To find an ionisation energy of 4.9 eV, within 0.1 eV, among 8 films that contain germanium, we calculate the ionisation energy of single candidates in turn, with HSE06@PBE in GPAW. Before these calculations, the structures were relaxed with a different method, PBEsol. We start from values of band gap that were already calculated for every candidate:

```
candidate       crystal structure                               film  band gap (eV)
CaGeN2(110)                 I-42d                              7.7 Å           3.15
Si2GeN4(010)               P2_1/m                              6.0 Å           2.96
Si3GeSn2(010)                Imm2                    8.3 Å, H-capped           1.32
Si2Ge2Cl(010)                   –  13 Å, H-capped, Cl at the surface           0.91
GeSnTeS(11-20)                R3m                              8.2 Å           1.10
Y2HfGeO7(010)                  Cm                             13.9 Å           5.31
Ag2GeS3(100)               Cmc2_1                             17.5 Å           1.91
Ge5Te4S(010)                   Cm                              6.1 Å           0.81
```

For films that contain germanium, earlier results suggest that band gap and ionisation energy mostly rise together. A candidate with a larger band gap is therefore likely to have a higher ionisation energy, and we choose accordingly. Our first candidate, Y2HfGeO7(010), has an ionisation energy of 6.9 eV. The value lies above the target. Moving to a smaller band gap, we calculate Ag2GeS3(100), whose band gap is 1.91 eV, and get 6.3 eV. This is too high, so we turn to a crystal with a smaller band gap: Ge5Te4S(010), whose band gap is 0.81 eV. It gives 4.9 eV. This value is within the tolerance, so this crystal is the one we wanted.